Using PBE in VASP, I searched for the biaxial strain in the (100) plane at which Al7Cu3Ir2Ru2 (P4mm) has a mean nearest-neighbour distance of 2.5526 Å, within 0.0020 Å. I can only run the calculation at the following settings: -2.4, -1.2, 0, +1.2 and +2.4 %.

A first calculation at 0 % gives 2.5718 Å. So far the value is too high. Since stretching a crystal usually moves its atoms apart, I moved to -1.2 %, which gives 2.5614 Å. A straight line through the last two runs reaches the target at about -2.2 %. The nearest setting available is -2.4 %, which gives 2.5535 Å. The result meets the target of 2.5526 Å within the tolerance, so the search ends after three runs.